### Finding the share of As replaced by Sb that gives Ga4As3P (P-43m) a chosen formation energy

At which share of As replaced by Sb does the formation energy of Ga4As3P (P-43m) reach -0.328 eV/atom, to within 0.009 eV/atom? We answer this with PBEsol calculations in VASP 6.6.1. We can run the calculations at 0, 33.3, 66.7 and 100 %, and at no other settings.

Our first run is at 33.3 %. It yields -0.250 eV/atom. The result lies too high. A single run shows no direction, so we add one at 66.7 %, giving -0.189 eV/atom. The result moved further from the target. Going the other way, to 0 %, gives -0.333 eV/atom. The run at 0 % gives -0.333 eV/atom, which meets the target of -0.328 eV/atom. This took three runs. By interpolation, the setting for exactly -0.328 eV/atom is about 2.0 %.